Screening crystals that contain indium by minimum direct gap

Using Quantum ESPRESSO 7.5 with PBEsol, candidates from 10 crystals that contain indium are calculated one by one until the minimum direct gap matches 1.871 eV within 0.060 eV.

From earlier calculations, the formation energy is already known for each candidate:

```
candidate	structure	formation energy (eV/atom)
Al2InSb2As	P3m1	-0.1641
Y4InN5	R-3m	-1.4828
Y2GaInN4	R3m	-0.8844
Li6InAuS4	R-3	-0.8636
Ga5InAs6	P31m	-0.2788
AlGa4In3N8	Pm	-0.4460
YScIn2N4	I-4m2	-0.8786
ScInN2	Pna2_1	-0.9028
Al3In2P5	R3m	-0.4041
GaInO3	R3	-1.7246
```

Earlier results for crystals that contain indium show that those with a higher formation energy mostly have a smaller minimum direct gap, and this guides the choice.

As a first candidate, Y2GaInN4 gives 1.167 eV. The result is too low, so the search moves to a lower formation energy. For Y4InN5, with -1.4828 eV/atom, the value is 1.108 eV. Contrary to the rule of thumb, the result for Y4InN5 lies further from the target, which shows that formation energy is not all that matters. We carry on. Since the result is too low, we pick a crystal with a lower formation energy, namely GaInO3 (-1.7246 eV/atom), and get 1.863 eV. That is close enough to 1.871 eV: GaInO3 gives 1.863 eV, and three runs were needed.